Screening films with (11-20) faces for a target surface energy

The task is to find which of 11 films with (11-20) faces has a surface energy of 1.145 J/m², within 0.040 J/m². We shall calculate the surface energy with EAM in LAMMPS 22 Jul 2025, taking one candidate after another. Before we begin, it helps to look at the mean nearest-neighbour distance of each candidate, known from earlier calculations.

```
candidate        crystal structure    film  mean nearest-neighbour distance (Å)
Ni4PdPt2(11-20)                R3m   4.0 Å                                 2.51
TiAl4(11-20)                  R-3m   8.8 Å                                 2.75
Ti(11-20)                   P6/mmm  11.4 Å                                 2.73
AgPt(11-20)                   R-3m   9.7 Å                                 2.66
FeMo2(11-20)             CdI2 type   4.3 Å                                 2.55
CoCuPt(11-20)                 P3m1   4.0 Å                                 2.51
Al3Cu4(11-20)                 R-3m   4.0 Å                                 2.52
Al7Ni(11-20)                 P-6m2   7.1 Å                                 2.66
CoNiCu(11-20)                 P3m1   5.0 Å                                 2.47
FeNi(11-20)                WC type   6.2 Å                                 2.43
Al2Cu(11-20)             CdI2 type   4.3 Å                                 2.52
```

In earlier results for films with (11-20) faces, the mean nearest-neighbour distance and the surface energy mostly move in opposite directions, with a larger mean nearest-neighbour distance going with a lower surface energy. This tells us which candidate to pick. We begin with Al3Cu4(11-20), which gives a surface energy of 1.270 J/m². That is too high, so we pick a crystal with a larger mean nearest-neighbour distance: FeMo2(11-20), whose mean nearest-neighbour distance is 2.55 Å. It gives 1.982 J/m². This time the rule of thumb fails: FeMo2(11-20) is further from the target than before. So mean nearest-neighbour distance is not all that counts, and we keep going. Since the value is too high, we look for a larger mean nearest-neighbour distance. Ti(11-20) has 2.73 Å, and its result is 1.170 J/m². That falls within the tolerance, so the search among the crystals is complete.